# NbWSi4 (C2/m): adjusting thickness of a film with (100) faces to obtain a required mean nearest-neighbour distance

For NbWSi4 (C2/m), the question is which thickness of a film with (100) faces yields a mean nearest-neighbour distance of 2.5850 Å, within 0.0030 Å. The answer is sought through PBEsol calculations performed with GPAW 26.7.0. The runs were restricted to 4, 8, 12 and 16 Å, and no other settings can be evaluated.

Starting at 8 Å, the value obtained is 2.5515 Å.

This is too low. As a single run does not show which direction to take, a second run is made at 12 Å. It gives 2.5682 Å.

Moving further in the same direction, the next run is made at 16 Å, with the result 2.5845 Å.

With 2.5845 Å at 16 Å, the requirement is satisfied. In all, three runs were made.